Among 12 films that contain aluminium, the aim was an ionisation energy of 4.527 eV to within 0.100 eV. Each candidate was calculated in turn with PBEsol+D3(BJ) in SIESTA 5.4.2. The structures had been relaxed beforehand with PBEsol. The band gap of each candidate was known from earlier calculations:

| candidate | crystal structure | film | band gap (eV) |
|---|---|---|---|
| Al3GaInAs5(100) | Imm2 | 4.1 Å | 1.56 |
| AlGaO3(11-20) | R3c | 7.3 Å | 2.22 |
| Na3AlGeSe(010) | Ima2 | 6.9 Å | 0.72 |
| Al2O3(100) | C2/m | 11.5 Å | 4.27 |
| AlP(11-20) | wurtzite | 13.5 Å | 1.66 |
| Al3SbAs2(100) | Imm2 | 8.3 Å | 0.99 |
| AlGa2Sb3(100) | Imm2 | 8.7 Å | 0.65 |
| AlIn4As5(11-20) | R3m | 8.5 Å | 1.14 |
| Al2GaIn2As5(11-20) | R3m | 8.3 Å | 1.13 |
| AlN(10-10) | wurtzite | 10.8 Å | 2.75 |
| NaAlO2(11-20) | R-3m | 4.3 Å | 2.36 |
| Al2B2SbAs3(010) | Cm | 3.7 Å | 1.35 |

For films that contain aluminium, a larger band gap had mostly come with a higher ionisation energy in earlier results, so the search followed that trend.

1. For the first candidate, Al3GaInAs5(100), the ionisation energy came out as 5.181 eV.
2. Since the result was too high, we chose Al3SbAs2(100), with a smaller band gap of 0.99 eV. It gave 5.098 eV.
3. To bring the value down, we picked AlGa2Sb3(100), with a smaller band gap of 0.65 eV, and obtained 4.556 eV.

This crystal was the one sought, which ended the search.